Search for the biaxial strain in the (001) plane that gives MnNi3O4 (P2/m) the wanted volume per atom

At which biaxial strain in the (001) plane does the volume per atom of MnNi3O4 (P2/m) reach 9.242 Å³, within 0.020 Å³? This was determined with PBEsol calculations in the unnamed plane-wave code. Runs are restricted to -1, 0, +1 and +2 %.

At +1 %, the initial value is 9.184 Å³.

Because stretching a crystal usually gives it more volume, a result that is too low points to +2 % as the next setting. That run gives 9.291 Å³. The settings +1 % and +2 % are neighbours among those available, and the target of 9.242 Å³ lies between their results. Neither result is within the tolerance, however. The closer of the two is +2 %, with 9.291 Å³, and a straight line between the two results reaches 9.242 Å³ at about +1.5 %.